Our goal is a crystal with a defect formation energy of 5.365 eV, allowing 0.100 eV either way. There are 11 molybdenum vacancies to choose from, and each calculation, done with PET-OMat-S+D3(BJ) in UPET, covers one of them.

Earlier calculations give the outward shift of the neighbours for each candidate, as listed here.

| candidate | crystal structure | defect | mean outward shift of neighbours (Å) |
|---|---|---|---|
| WMo3Se6S2 | Cm | Mo vacancy (site 1 of 3), cell of 23 atoms | -0.030 |
| Mo4TeSe4S3 | Pm | Mo vacancy (next to 3 S, 2 Se and 1 Te), cell of 23 atoms | -0.034 |
| WMoSeS3 | P3m1 | Mo vacancy, cell of 23 atoms | -0.042 |
| WMo3Se8 | P-6m2 | Mo vacancy (site 2 of 2), cell of 35 atoms | -0.059 |
| W2Mo2TeS7 | P3m1 | Mo vacancy (site 1 of 2), cell of 35 atoms | 0.010 |
| Mo2SeS3 | P-3m1 | Mo vacancy (next to 3 S and 3 Se), cell of 35 atoms | -0.051 |
| Mo4SeS7 | Pm | Mo vacancy (site 2 of 4), cell of 23 atoms | -0.042 |
| Mo2TeS3 | P3m1 | Mo vacancy (next to 3 S and 3 Te), cell of 23 atoms | -0.049 |
| W3MoS8 | P-6m2 | Mo vacancy, cell of 47 atoms | -0.032 |
| Li2Mo6P3Cl3 | Pm | Mo vacancy (site 2 of 6), cell of 27 atoms | -0.090 |
| MoSeS | Cm | Mo vacancy (site 2 of 3), cell of 26 atoms | -0.020 |

To choose the next candidate, we use a trend from earlier results for molybdenum vacancies: where the outward shift of the neighbours is larger, the defect formation energy is mostly higher too. As a first try we take the Mo vacancy in Mo2TeS3. The calculated defect formation energy is 3.799 eV. Being below the target, the result points to a larger outward shift of the neighbours. For the Mo vacancy in MoSeS (outward shift of the neighbours -0.020 Å), the calculation gave 6.003 eV. From the last two results, a straight line points to an outward shift of the neighbours of about -0.028 Å. Among those left, the Mo vacancy in WMo3Se6S2 is closest with -0.030 Å. The calculation gives 5.306 eV. So this crystal is the one we were looking for.